**Which strain along [100] under uniaxial stress gives InCd3 (Immm) the wanted uniaxial stress**

The goal is the strain along [100] under uniaxial stress at which InCd3 (Immm) has a uniaxial stress of 1.0 GPa, to within 0.2 GPa. Runs use PBEsol in GPAW. Settings available for runs: -1.6, -0.8, +0.8 and +1.6 %. Intermediate values are not covered.

Starting at +1.6 %, the result is 1.7 GPa. More stretching needs more tensile stress. With the value so far too high, the search continues at −0.8 %, which yields −1.0 GPa.

From a linear estimate the target lies at about +0.98 %. Running at the nearest setting, +0.8 %, yields 0.9 GPa. The result lies within the tolerance, and the search ends after three runs.